## Finding a given product of resistivity and mean free path among crystals of space group R-3m

The question is which of 12 crystals of space group R-3m has a product of resistivity and mean free path of 9.55 ×10⁻¹⁶ Ω m², within 0.60 ×10⁻¹⁶ Ω m². The product of resistivity and mean free path is calculated with r2SCAN in the unnamed plane-wave code, one candidate at a time.

Values of the volume per atom from earlier calculations are available for all candidates and are shown below.

| candidate | volume per atom (Å³) |
|---|---|
| CuAgSn | 19.28 |
| La2C | 28.24 |
| PtIr | 14.73 |
| Li | 20.99 |
| Hf2InC | 17.57 |
| ReB2 | 8.87 |
| Lu | 28.95 |
| Y2Si | 30.19 |
| Nb2AlN | 14.14 |
| V2GaC | 11.90 |
| SrSi2 | 24.91 |
| ZrVC2 | 10.89 |

Within crystals of space group R-3m, previous results suggest that a larger volume per atom usually comes with a larger product of resistivity and mean free path, so the volume per atom serves as a guide. Starting with Hf2InC, the calculation gives 20.07 ×10⁻¹⁶ Ω m². As the result is too high, the search moves to a smaller volume per atom and takes V2GaC (11.90 Å³), which comes out at 11.99 ×10⁻¹⁶ Ω m². By a linear estimate from the last two results, the target corresponds to a volume per atom near 10.19 Å³. The closest remaining candidate is ZrVC2 (10.89 Å³), which yields 11.28 ×10⁻¹⁶ Ω m². To bring the result down, a crystal with a smaller volume per atom is needed, and ReB2, with a volume per atom of 8.87 Å³, gives 9.66 ×10⁻¹⁶ Ω m². The value is close enough to the target of 9.55 ×10⁻¹⁶ Ω m², so the search ends with this crystal.